The aim is to find, among 10 crystals that contain tin, a crystal whose band gap is 1.45 eV to within 0.10 eV. Candidates were calculated one after another using r2SCAN0 in VASP. The crystal structures used here had previously been relaxed with r2SCAN.

The mean atomic mass is available for all candidates and is tabulated here.

| candidate | mean atomic mass (u) |
|---|---|
| ZnCu2SnSe3S (P1) | 73 |
| Rb2SnF6 (Fm-3m) | 45 |
| MnSnO3 (R-3) | 44 |
| NiSnO3 (R-3) | 45 |
| SnS (Cmcm) | 75 |
| SnO2 (I4_1/amd) | 50 |
| CdAg2SnSe4 (I-42m) | 95 |
| Cd2GeSnAsP3 (P1) | 73 |
| Rb2SnCl6 (Fm-3m) | 56 |
| Hf2GeSnO8 (Immm) | 56 |

Among crystals that contain tin, a higher mean atomic mass has in earlier results mostly gone together with a smaller band gap, and the search makes use of this.

The search begins with Rb2SnF6, which gives 9.23 eV. To lower the result, a candidate with a higher mean atomic mass is needed. SnS, at 75 u, gives 1.46 eV. This crystal meets the target within the tolerance and is the one sought.